How we set the volume per atom of Zr6CN5 (C2/m) by changing the strain along [010] under uniaxial stress

We wanted to find the strain along [010] under uniaxial stress at which Zr6CN5 (C2/m) had a volume per atom of 11.85 Å³, give or take 0.01 Å³. For that we ran PBEsol in VASP. Only the settings -2, -1, 0, +1 and +2 % are admissible for the calculations.

We opened with a run at 0 %. It returned 11.97 Å³.

At this point the value was too high. We knew that stretching a crystal usually gives it more volume, so we moved to -2 %, which gave 11.85 Å³. This result was close enough to the target of 11.85 Å³, and the search ended after two runs.